The search covers 14 crystals that contain tellurium, with the aim of finding a maximum zone-centre phonon frequency without LO shift of 189 cm⁻¹ (tolerance 10 cm⁻¹). Candidates were calculated one after another with MACE-MPA-0 in MACE 0.3.16. For each candidate, the mean nearest-neighbour distance is available from earlier calculations and is given in the following table.

| candidate | structure | mean nearest-neighbour distance (Å) |
|---|---|---|
| LiSbTe2 | P-3m1 | 3.046 |
| Li2Ga2TeS3 | C2 | 2.389 |
| Mg3Te2S | I-4m2 | 2.668 |
| CdSnTeS | R3m | 2.893 |
| Cu4TeSeS2 | P-6m2 | 2.521 |
| YBiTeO2 | I4mm | 2.520 |
| Ba3ZnP2Te | P4/mmm | 2.866 |
| MoTeO6 | P4/mmm | 1.915 |
| Zn4TeSe2S | P3m1 | 2.467 |
| Hg5PbTe5Se | P3m1 | 2.872 |
| LaYCu2Te2O2 | P4mm | 2.487 |
| Zn6TeSe4S | P3m1 | 2.472 |
| ZnSnPb2Te4 | P2/m | 3.087 |
| Ag2As2Te3S3 | Cm | 2.483 |

Among crystals that contain tellurium, a larger mean nearest-neighbour distance has mostly gone with a lower maximum zone-centre phonon frequency without LO shift in earlier results, and the selection was made accordingly. For Zn6TeSe4S, the first candidate, the calculated maximum zone-centre phonon frequency without LO shift is 289 cm⁻¹. Too high. Moving to a larger mean nearest-neighbour distance, the next candidate is Mg3Te2S (2.668 Å), which yields 294 cm⁻¹. Contrary to the expected trend, the result for Mg3Te2S is further from the target. The mean nearest-neighbour distance is therefore not all that counts. Further candidates were calculated. Since the value exceeds the target, Ba3ZnP2Te was taken next because of its larger mean nearest-neighbour distance of 2.866 Å. The result is 407 cm⁻¹. Ba3ZnP2Te moved the result away from the target. The mean nearest-neighbour distance thus does not fully govern the outcome, and the search was continued. To lower the result, a candidate with a larger mean nearest-neighbour distance was selected: LiSbTe2, with 3.046 Å. It gives 199 cm⁻¹. This crystal is the one sought, and the search ends after four runs.